# Finding the thickness of a film with (11-20) faces that gives TiS (WC type) a set work function

Find, with LDA in VASP 6.6.1, the thickness of a film with (11-20) faces that gives TiS (WC type) a work function of 3.88 eV within 0.01 eV. The calculations can be run at 6.4, 8, 9.6 and 11.2 Å and at no other setting.

The first run, at 8 Å, gives 3.91 eV. Too high, so a probe at 6.4 Å follows and gives 3.96 eV. The last step led away from the target. The other side, at 9.6 Å, gives 3.87 eV. The result is close enough to 3.88 eV, so the search is complete after three runs.